## Selecting one of the crystals of space group Pc by its volume per atom

Which of 13 crystals of space group Pc reaches a volume per atom of 19.700 Å³, within 0.600 Å³? To answer this, I computed the volume per atom of one candidate at a time with LDA in CP2K 2026.2.

The following table lists the mean atomic mass, already known for every candidate.

<table>
<tr><th>candidate</th><th>mean atomic mass (u)</th></tr>
<tr><td>Ga4As3P</td><td>67</td></tr>
<tr><td>Zn2SiGeAs4</td><td>66</td></tr>
<tr><td>ZnSe2C2</td><td>49</td></tr>
<tr><td>AlIn3N4</td><td>53</td></tr>
<tr><td>Zn2SiGeN4</td><td>36</td></tr>
<tr><td>Zn2SiGeSb4</td><td>90</td></tr>
<tr><td>ZrVSe4</td><td>76</td></tr>
<tr><td>AlBSbAs</td><td>59</td></tr>
<tr><td>Mg2SiGeN4</td><td>26</td></tr>
<tr><td>GeSeS</td><td>61</td></tr>
<tr><td>In4As3P</td><td>89</td></tr>
<tr><td>Al4As3P</td><td>45</td></tr>
<tr><td>TiSnS4</td><td>49</td></tr>
</table>

The choice of candidates was guided by earlier results for crystals of space group Pc, in which a higher mean atomic mass was mostly accompanied by a larger volume per atom. The search opened with In4As3P, which yielded 26.932 Å³. The value exceeds the target. I therefore chose a candidate with a lower mean atomic mass, namely Zn2SiGeAs4 (66 u), and obtained 21.306 Å³. A straight line through the last two results puts the target at a mean atomic mass of about 59 u. Of the remaining candidates, AlBSbAs comes closest, at 59 u, and it gave 19.976 Å³. With this result inside the tolerance, I identified this crystal as the one sought.